How a crystal with a target shear modulus is picked out from crystals that contain nitrogen

Among 11 crystals that contain nitrogen, the one with a shear modulus of 79 GPa is to be found, to within 5 GPa. The candidates are calculated one at a time in UPET 0.3.1 with PET-OMat-S.

From earlier calculations, the volume per atom is already available for every candidate. These values are shown below.

```
candidate,structure,volume per atom (Å³)
CrW2MoN4,P3m1,9.82
Zr4Ta2CN5,P3m1,12.24
TiTa3N2,P3m1,13.23
Mg3CdI2N2,Cmm2,22.96
InBSbN,R3m,17.74
LaMgBN,P4/nmm,15.86
HfTi2AlN,Cmcm,14.93
Al2Ga2PN3,Pm,13.31
Sc4AlGaN6,C2/m,10.81
ZrNbCN,I4_1md,11.89
Mg2SiGeN4,Pc,11.46
```

For crystals that contain nitrogen, the volume per atom and the shear modulus have mostly moved in opposite directions in earlier results: a larger volume per atom went with a lower shear modulus. The next candidate is chosen on this basis.

1. The search is started with TiTa3N2. Its shear modulus comes out as 90 GPa.
2. The result lies above the target. For this reason Al2Ga2PN3 is taken next, as its volume per atom is larger (13.31 Å³). A value of 82 GPa is obtained.

The crystal that was sought has thus been found.